## Finding the biaxial strain in the plane normal to [001] at which ScAl3 (Cu3Au type) reaches a target shortest interatomic distance

Using PBEsol in the unnamed code, we searched for the biaxial strain in the plane normal to [001] at which the shortest interatomic distance of ScAl3 (Cu3Au type) equalled 2.895 Å within 0.001 Å. Calculations were limited to the settings 0, +0.6, +1.2, +1.8, +2.4 and +3 %.

The first run, at 0 %, gave 2.880 Å. At this stage the value was too low. It is known that stretching a crystal usually moves its atoms apart. The search therefore continued with +1.2 %, and the result was 2.889 Å. According to a straight line through the two latest points, the target lay near +2.00 %. A run at +1.8 %, as close to this as possible, gave 2.894 Å. The value was within the tolerance of the target, which ended the search.